This entry seeks the thickness of a film with (11-20) faces at which GaAlAs2 (R3m) has an ionisation energy of 5.179 eV. A deviation of 0.005 eV is accepted. The runs use WC in SIESTA. Relaxation of the structures was done separately, with PBE. Runs are available only at the following settings: 6.1, 8.1, 10.2 and 12.2 Å.

The first run, at 12.2 Å, gives 5.083 eV. The first setting tried was the outermost one available. The value it produced was too low. Only one direction is left open. The next run uses 10.2 Å and returns 5.094 eV. The last step went the right way but not far enough. The next run is further on, at 8.1 Å. It gives 5.143 eV. The last step fell short. Going on to 6.1 Å gives 5.178 eV. The target is met at 6.1 Å. The value there is 5.178 eV. The search used four runs.